Which pressure gives Ga2O3 (C2/m) a lattice parameter b of 3.0717 Å, within 0.0020 Å? Each run is a PBE calculation in VASP. Calculations can be done at 0, 1.5, 3 and 6 GPa only.

Starting at 0 GPa, the result is 3.0876 Å. The last result is too high, and pressure usually shortens the lattice parameters. The next run therefore uses 1.5 GPa and gives 3.0794 Å. A straight line through the last two runs reaches the target at about 2.9 GPa. Nearest available setting: 3 GPa, giving 3.0713 Å. That lies close enough to the target of 3.0717 Å, and the search stops here after three runs.